Goal: find the share of Mg replaced by Ca at which MgC2 (P4_2/mnm) has a mean nearest-neighbour distance of 1.5759 Å, within 0.0090 Å. We use r2SCAN calculations in VASP 6.6.1. Values are available at 0, 37.5, 62.5, 87.5 and 100 %. Other settings have no entries.

We start at 87.5 %. This gives 1.6536 Å. This is above the target, and the direction is not yet known. The next run is at 37.5 % and gives 1.5971 Å. Still short of the target. We continue in the same direction to 0 %, which gives 1.5505 Å. No available setting works. 0 % gives a result on one side of 1.5759 Å and 37.5 % on the other. They are neighbours. Both miss the tolerance. The nearest result is 1.5971 Å, from 37.5 %. Interpolating between the two gives about 20 %.